We sought, among 9 films that contain gallium, a crystal with an ionisation energy of 5.1 eV to within 0.1 eV. Candidates were calculated one after another with r2SCAN+D3(BJ) using the unnamed plane-wave code. Structural relaxation had been carried out beforehand using r2SCAN.

Earlier calculations provide the band gap for all candidates, as summarised below.

```
candidate	crystal structure	film	band gap (eV)
ScGa3C3(11-20)	P-6m2	6.9 Å	0.5
Ga2O3(001)	C2/m	16.9 Å	1.8
AlGaIn2Sb4(010)	Cm	4.5 Å	1.4
Ga3InSb2As2(11-20)	P3m1	10.7 Å	0.9
Al2Ga2GeO8(001)	C2/m	22.9 Å	2.2
GaIn5N6(10-10)	P31m	5.2 Å	0.5
Sr2GaSbO6(100)	I4/m	8.3 Å	1.7
AlGa3P2N2(010)	Cm	8.8 Å	1.7
LuGaO3(11-20)	R3c	8.1 Å	3.1
```

The choice of candidates was guided by earlier results for films that contain gallium, in which a larger band gap mostly goes with a higher ionisation energy.

1. The first candidate, ScGa3C3(11-20), gives an ionisation energy of 3.8 eV.
2. The value lies below the target. The next candidate, AlGaIn2Sb4(010), has a larger band gap of 1.4 eV and gives 5.1 eV.

This crystal thus satisfies the target of 5.1 eV within the tolerance and is the one sought.